### Screening crystals that contain hydrogen for a prescribed effective electron mass

Which of the 12 crystals that contain hydrogen has an effective electron mass of 1.37 mₑ? A result within 0.10 mₑ is accepted, and the effective electron mass is obtained for each candidate separately from HSE06+D3 calculations in VASP. The band gap of each candidate is known from earlier calculations and is listed in the table below.

| candidate | structure | band gap (eV) |
|---|---|---|
| H5C5N3O | P-1 | 3.778 |
| H4C9N2O | C2/m | 2.873 |
| H3CF | P2_1/c | 8.963 |
| SnH9C3Br | P2_1/m | 5.692 |
| H4CN2O | P-42_1m | 6.692 |
| H12C11S | P-1 | 3.544 |
| PbH3F | Pnma | 5.629 |
| H6C8S | P2_1 | 3.549 |
| H4SeCN2 | P2_12_12 | 3.961 |
| H2C5S2N2 | P2_1/c | 2.506 |
| H4CSN2 | Pnma | 4.609 |
| SnH9C3I | P2_1/m | 5.111 |

For crystals that contain hydrogen, earlier results indicate that the effective electron mass is mostly smaller where the band gap is larger. This trend is used in choosing the next candidate.

For H4CN2O, taken first, the effective electron mass comes out as 0.78 mₑ. A value below the target calls for a crystal with a smaller band gap. The choice falls on SnH9C3Br (5.692 eV), which yields 0.55 mₑ. For SnH9C3Br, the value departs from the target instead of approaching it, which shows that the band gap is not the only factor. The search goes on. Since the result falls short of the target, the next candidate should have a smaller band gap. H4CSN2 is chosen (4.609 eV), and 1.34 mₑ is obtained. This crystal is therefore the one sought, and the search is ended.